Searching crystals of space group P3m1 for a target formation energy

We want to find, among 15 crystals of space group P3m1, one with a formation energy of -0.4021 eV/atom give or take 0.0300 eV/atom. Each candidate is calculated in turn using the unnamed plane-wave code with PBEsol.

From earlier calculations, the mean nearest-neighbour distance of every candidate is already known:

```
candidate,mean nearest-neighbour distance (Å)
Ga2InAs2P,2.438
AlGa5Sb6,2.646
InAgS2,2.454
Ga6Sb2AsP3,2.418
Al3GaIn2N6,1.936
BeCd2Se3,2.426
TiMoC,2.100
HfTiAsC,2.314
Zn5CdTe5Se,2.600
MgHg3O4,2.099
Ga2In4Sb5P,2.663
NbAlCO,1.949
In2Co2Au,2.554
Ti2AlCu,2.654
Zn5CdO6,1.979
```

Previous results for crystals of space group P3m1 show formation energy mostly increasing with mean nearest-neighbour distance, so the candidates are chosen with that in mind.

1. For HfTiAsC, the first candidate, we get -0.7879 eV/atom.
2. Too low, so we pick a candidate with a larger mean nearest-neighbour distance. Zn5CdTe5Se has 2.600 Å and gives -0.4082 eV/atom.

This is the crystal we were looking for, and the search ends here.